## Finding the strain along [100] under uniaxial stress that gives Mg2SiO4 (Pnma) its desired volume per atom

The aim here is to find the strain along [100] under uniaxial stress at which Mg2SiO4 (Pnma) attains a volume per atom of 10.102 Å³, to within 0.010 Å³. The answer comes from calculations with PBEsol, run in VASP. Calculations are available only at the following settings: -4.5, -3, -1.5 and 0 %.

An initial run is made at 0 %, and it gives 10.368 Å³.

It is well established that stretching a crystal usually gives it more volume. As the current result was too high, the setting -1.5 % was the sensible next choice, and it returned 10.279 Å³.

A linear estimate from the two most recent results points to roughly -4.5 %. The closest setting that can be used is -4.5 %, and it yields 10.107 Å³.

The result falls within the tolerance, which concludes the search.